# Looking through crystals of two elements for a target minimum direct gap

This search goes through 8 crystals of two elements, calculating one minimum direct gap at a time with LDA+U in VASP, until one comes within 0.1 eV of 3.8 eV. The table below collects the mean nearest-neighbour distance of the candidates, taken from earlier calculations.

| candidate | mean nearest-neighbour distance (Å) |
|---|---|
| CdS (wurtzite) | 2.50 |
| FeSe2 (Pnnm) | 2.33 |
| TiO2 (I4_1/amd) | 1.94 |
| La2O3 (P-3m1) | 2.40 |
| Sc2O3 (P-3m1) | 2.08 |
| TiO2 (P4_2/mnm) | 1.96 |
| SiO2 (P4_2/mnm) | 1.76 |
| Y2O3 (P-3m1) | 2.24 |

The choice of candidate is guided by earlier results for crystals of two elements, in which a larger mean nearest-neighbour distance mostly came with a smaller minimum direct gap.

First, we calculate Y2O3. The result is 4.7 eV.

The value lies above the target. We therefore choose a crystal with a larger mean nearest-neighbour distance, namely La2O3 (2.40 Å), which gives 3.8 eV.

Since this is close enough to 3.8 eV, we have found the crystal and stop here after two runs.